## Matching of a target density of states near the Fermi level within a set of crystals of space group P3m1

Which of 10 crystals of space group P3m1 has a density of states near the Fermi level of 0.09 states/eV per atom, to within 0.02 states/eV per atom, is determined by calculating one candidate after another with WC in PySCF. The structures used here were obtained from a previous relaxation with r2SCAN. Known values of the mean atomic mass are collected for every candidate in the table below.

```
candidate  mean atomic mass (u)
TaCrWN3                    76.5
Ga2PN                      46.1
OsPbAsP                   125.8
Si7Sn                      39.4
RhPbAsP                   104.0
VCrWN3                     54.8
CrRuWN3                    63.2
Ga3AsN2                    52.0
RuPbAsP                   103.5
IrPbAsP                   126.3
```

Among crystals of space group P3m1, earlier results indicate that the density of states near the Fermi level is mostly higher where the mean atomic mass is higher. This trend was used in selecting candidates.

1. For Ga3AsN2, the first candidate, the density of states near the Fermi level is calculated to be 0.12 states/eV per atom.
2. A crystal with a lower mean atomic mass is required because the result lies above the target. Ga2PN, with a mean atomic mass of 46.1 u, is calculated next and gives 0.08 states/eV per atom.

This is within the tolerance of the target, 0.09 states/eV per atom, and this crystal is therefore identified as the one sought. The search ended after two runs.